### Selecting one of the crystals of space group Pm by its density

This experiment searches 12 crystals of space group Pm for a density of 5.09 g/cm³, allowing 0.40 g/cm³ either way. Each candidate is calculated separately with PBE, using VASP. The mean atomic mass of each candidate is already known and is listed below.

```
candidate  mean atomic mass (u)
Ga4AsP3                      56
K16H                         37
GaAl3As4                     56
Rb16H                        80
BaBe5H10                     12
Ta5F2                       135
Ca8H                         36
Li3Br                        25
Na16H                        22
Ga4As3P                      67
MgW                         104
Al3S4I                       42
```

A guide for the search comes from earlier results for crystals of space group Pm. Within this group, a higher mean atomic mass mostly goes with a higher density. We start with GaAl3As4. Its density comes out as 3.96 g/cm³. Because the last result falls short of the target, Ga4As3P is taken next for its higher mean atomic mass of 67 u. Its result is 4.83 g/cm³. This value satisfies the tolerance, and the search among the crystals stops with this one.